We want the band gap of SiGe2SnO8 (Immm) at 1.863 eV, within 0.005 eV, and need the strain along [001] under uniaxial stress that gets us there. Method: PBEsol, program: GPAW 26.7.0. The available settings are limited to 0, +1.5, +3 and +4.5 %, and the answer must be sought among these.

Starting point 0 %, result 1.928 eV. Since the first run already used an extreme setting and its value was too high, the search can only move one way. +1.5 % is next and gives 1.894 eV. A straight line through the last two runs hits the target at about +2.9 %. The nearest available setting is +3 %, which gives 1.860 eV. That matches 1.863 eV within the tolerance. Search finished.